We have 9 crystals that contain oxygen. We want one whose minimum direct gap is 5.5 eV, give or take 0.1 eV. The minimum direct gap comes from MS2 calculations in GPAW 26.7.0, one crystal after another.

The table lists the mean nearest-neighbour distance for each candidate. These values come from earlier calculations.

| candidate | mean nearest-neighbour distance (Å) |
|---|---|
| SrSnO3 (cubic perovskite) | 2.20 |
| HfO2 (P4_2/nmc) | 2.07 |
| LaAgO2 (R-3m) | 2.13 |
| HfSnO3 (cubic perovskite) | 2.23 |
| SiO2 (P4_12_12) | 1.63 |
| PbZrO3 (cubic perovskite) | 2.24 |
| SnPbO3 (cubic perovskite) | 2.20 |
| BaZrO3 (cubic perovskite) | 2.27 |
| CaTiO3 (cubic perovskite) | 2.09 |

Among crystals that contain oxygen, earlier results link mean nearest-neighbour distance and minimum direct gap: those with a larger mean nearest-neighbour distance mostly have a smaller minimum direct gap. This helps us pick. First candidate: LaAgO2. Result: 3.0 eV. The result is below the target. Next: a crystal with a smaller mean nearest-neighbour distance, namely SiO2 (1.63 Å). Result: 6.0 eV. Above the target. Next candidate: HfO2, with a larger mean nearest-neighbour distance of 2.07 Å. Result: 4.9 eV. The search ends here without a match. The results so far and the search rule place the wanted mean nearest-neighbour distance between 1.63 Å and 2.07 Å. No untried candidate falls in that range. The closest result is that of SiO2, at 6.0 eV.